### A formation energy to order: choosing from crystals that contain zirconium

The task: find among 9 crystals that contain zirconium one whose formation energy is −3.2651 eV/atom, within 0.0700 eV/atom. I worked through the candidates one at a time with PBEsol in VASP 6.6.1.

I started from earlier calculations, which provide the mean nearest-neighbour distance of every candidate, as listed below.

```
candidate	structure	mean nearest-neighbour distance (Å)
Zr2HfTiO8	P-42m	1.989
SrCaZrVO6	F-43m	2.094
Zr6HfVN8	P2/m	2.227
ZrTiGe2O6	P4/mmm	2.095
ZrHf2GeO8	P-4m2	2.004
Zr2MoN3	Immm	2.216
Sr4ZrHf3O12	P4/m	2.170
ZrTiO4	P-4m2	1.986
Zr2Hf2TiN5	Immm	2.217
```

For crystals that contain zirconium, earlier results show a clear tendency: a larger mean nearest-neighbour distance mostly comes with a higher formation energy. I let this guide the choice.

The first candidate is Zr2MoN3, and its formation energy comes out as −1.4271 eV/atom. Since the value is too high, I chose ZrTiO4, with a mean nearest-neighbour distance of 1.986 Å, which is smaller. The result is −3.2416 eV/atom. So this is the crystal the search was meant to find.